# Picking a crystal by estimated Vickers hardness among crystals that contain phosphorus

I wanted one of 11 crystals that contain phosphorus with an estimated Vickers hardness of 5.3 GPa, within 0.3 GPa. The candidates were calculated one by one with GFN1-xTB in tblite.

The table below lists the bulk modulus of each candidate, as known from earlier calculations.

```
candidate      structure  bulk modulus (GPa)
Al2Ga2SbAs2P          P2                63.9
In5P4N               R3m                65.8
Al7SbAs2P4            Cm                69.8
Al4GaP5              R3m                68.6
GaIn2AsP2          I-4m2                66.1
GaB3P4             P-43m               123.6
Al3Ga2InAs4P2         P1                54.3
Ga4SbAs2P          I-42m                59.6
In4AsP3               Pm                63.9
Al5GaAs5P             Cm                65.7
B8P7N               P3m1               177.3
```

Among crystals that contain phosphorus, the earlier data show bulk modulus and estimated Vickers hardness mostly rising together: a higher bulk modulus usually means a higher estimated Vickers hardness. The choice of candidates follows that. B8P7N comes first, at 22.2 GPa. Too high. Moving to a lower bulk modulus, the next candidate is GaIn2AsP2 (66.1 GPa), which gives 3.6 GPa. Drawing a straight line through the previous two points, the target should be near a bulk modulus of 76.3 GPa. The nearest remaining candidate is Al7SbAs2P4, at 69.8 GPa, which gives 4.8 GPa. That's below the target. Next is GaB3P4, whose bulk modulus is higher at 123.6 GPa, and it gives 11.9 GPa. After four runs, I have to report that the search came up empty. The results and the search rule both point to a bulk modulus somewhere between 69.8 GPa and 123.6 GPa, and there's no untried candidate in that interval. Al7SbAs2P4's value of 4.8 GPa was the nearest we got.